We want to find the biaxial strain in the (0001) plane at which ZrHfSnS6 (P3m1) has an effective electron mass of 0.576 mₑ, within 0.006 mₑ. The runs are done with PBE+D3(BJ) in VASP. Keep in mind that calculations are available only at -2, -1, 0, +1 and +2 %, so the answer has to be one of these settings.

The first run, at 0 %, gives 0.544 mₑ.
Since the result lies below the target and a single run shows no trend, we add a run at +1 %. It gives 0.572 mₑ.
This is within the tolerance, so the search stops here.